Using LDA in VASP, we look for the biaxial strain in the (100) plane at which Cd4PbSeS4 (I-4m2) has a strain normal to the plane of 1.609 %, give or take 0.300 %. The workflow can run calculations only at -3, -1.5, +1.5 and +3 %.

We start at +3 % and obtain -3.191 %.

So far the result is too low, and a crystal that is stretched in a plane usually gets thinner across it. The search therefore moves to +1.5 %, on the side that corrects this, and obtains -1.662 %.

Fitting a straight line to the last two runs places the target at about -1.7 %. We take -1.5 %, the nearest available setting, which yields 1.760 %.

Since this is close enough to 1.609 %, within the tolerance, no further runs are needed. The search took three runs in total.